Among 12 crystals that contain sulfur, we look for a crystal whose density equals 2.902 g/cm³ within 0.100 g/cm³. Each candidate is calculated in turn with MACE-MPA-0 in MACE.

For every candidate, the mean atomic mass is already known and appears in the following table.

```
candidate          mean atomic mass (u)
Hg4Sn2TeS5 (P3m1)                 110.6
Mg3Se2S (I-4m2)                    43.8
BaS (rock salt)                    84.7
Cu4Te2SeS (P3m1)                   77.6
ZrHfTi2S8 (Pm)                     51.8
Zr2TeSO2 (P2_1)                    62.4
MgSnPbS3 (P3m1)                    74.4
Ge3SnS4 (Cmmm)                     58.1
AgSbS2 (C2/c)                      73.4
MgZnAl4S8 (F-43m)                  32.4
Zn5Se2S3 (R3m)                     58.1
MgCuSeS (P3m1)                     49.7
```

For crystals that contain sulfur, earlier results link a higher mean atomic mass to a higher density in most cases, which directs the search.

For ZrHfTi2S8, the first candidate, we obtain a density of 4.463 g/cm³. Being above the target, this points to a crystal with a lower mean atomic mass, and MgZnAl4S8, at 32.4 u, yields 2.874 g/cm³. This crystal therefore matches the target of 2.902 g/cm³, and the search stops after two runs.